**Finding the pressure at which Al3B5N8 (Pmm2) reaches a target minimum direct gap**

At which pressure the minimum direct gap of Al3B5N8 (Pmm2) comes to 3.23 eV, within 0.02 eV, is settled here by calculations with r2SCAN+rVV10 in VASP 6.6.1. Relaxed structures were taken from a prior step with rev-vdW-DF2. Within this work, runs are possible at 0, 2, 4 and 8 GPa and at no other settings.

First, 8 GPa is tried, giving 3.18 eV. Because the opening run already used the outermost setting and came out too low, the search could move in one direction only. The next run used 2 GPa, with the result 3.33 eV.

Choosing 4 GPa, which lies between 2 GPa and 8 GPa, where the target is bracketed, gives 3.23 eV. The tolerance is satisfied at this point, which concludes the search.